### A search of crystals that contain sulfur for a chosen longitudinal speed of sound

This entry searches 15 crystals that contain sulfur for one whose longitudinal speed of sound is 3.512 km/s to within 0.070 km/s. Candidates are calculated one after another with PET-OMAD-S, using UPET. The mean atomic mass of every candidate is already known and is listed below.

| candidate | mean atomic mass (u) |
|---|---|
| Nb3Cu2TeS6 (Amm2) | 60.5 |
| Ba5Se4S (Immm) | 103.5 |
| AlGaIn2S6 (R3) | 51.9 |
| Zn4Cd6TeSe3S6 (P1) | 74.6 |
| ZnIn4P4S (R3m) | 68.1 |
| LiYS2 (R-3m) | 40.0 |
| Zn2CdTeS2 (P3m1) | 72.5 |
| Mg2SnPbS4 (Cmmm) | 62.8 |
| Sn3Te2S (P-3m1) | 107.2 |
| K5PS4Cl2 (Amm2) | 35.5 |
| Sn6Te2Se3S (Pm) | 103.0 |
| Li3PSe2S2 (Fmm2) | 34.2 |
| YTaS4 (P2/c) | 66.3 |
| Hg2SeS (R3m) | 128.1 |
| LuScS3 (Pnma) | 63.2 |

Among crystals that contain sulfur, a higher mean atomic mass has generally gone together with a lower longitudinal speed of sound in earlier results, which helps to decide which candidate to try.

The first candidate is LiYS2, with a calculated longitudinal speed of sound of 5.225 km/s. As the result is too high, the search moves to a higher mean atomic mass and takes Sn3Te2S (107.2 u), which comes out at 3.560 km/s. With this the result falls inside the tolerance, which identifies the crystal that was looked for.